### Searching crystals that contain carbon for a wanted minimum direct gap

Here we search 15 crystals that contain carbon for one whose minimum direct gap comes to 5.10 eV within 0.20 eV. Calculations with PBEsol in GPAW 26.7.0 are run for one candidate at a time.

Before starting, it helps to look at the mean nearest-neighbour distance of the candidates, which earlier calculations have already provided.

```
candidate        mean nearest-neighbour distance (Å)
Sc2CS (R3m)                                    2.199
CdSe3C (R-3c)                                  2.038
VInC2 (R3m)                                    1.943
CO2 (I-42d)                                    1.394
Si5SnC6 (C2)                                   1.907
Si7C (I-42m)                                   2.093
Al4SeC2S (I-4)                                 2.082
MgAl2C2 (P-3m1)                                2.104
ZrSi5Ge2C4 (R3)                                2.005
Si5PbC6 (P31m)                                 1.914
NaCNO (R3m)                                    1.509
BaMgC2O6 (R-3m)                                1.529
CaZnC2O6 (R-3)                                 1.478
Si4PbC5 (I-4m2)                                1.935
Na2Mg2CS (P4mm)                                2.443
```

A useful guide here comes from earlier results for crystals that contain carbon. In these, a larger mean nearest-neighbour distance is mostly found together with a smaller minimum direct gap, and we chose candidates accordingly.

First we calculate Si4PbC5, which gives 0.80 eV.

Since we are below the target, we look for a smaller mean nearest-neighbour distance. For CO2 it is 1.394 Å, and the result is 8.04 eV.

Drawing a straight line through the last two results, we expect the target near a mean nearest-neighbour distance of 1.614 Å. The closest remaining candidate is BaMgC2O6 (1.529 Å), which yields 4.17 eV.

From a linear estimate based on the last two results, a mean nearest-neighbour distance of about 1.497 Å should reach the target. The best match left is NaCNO, at 1.509 Å, which gives 4.60 eV.

That is too low. The next candidate should have a smaller mean nearest-neighbour distance, so we choose CaZnC2O6, with 1.478 Å, and obtain 4.98 eV.

So this is the crystal that was sought, and the search ends at this point.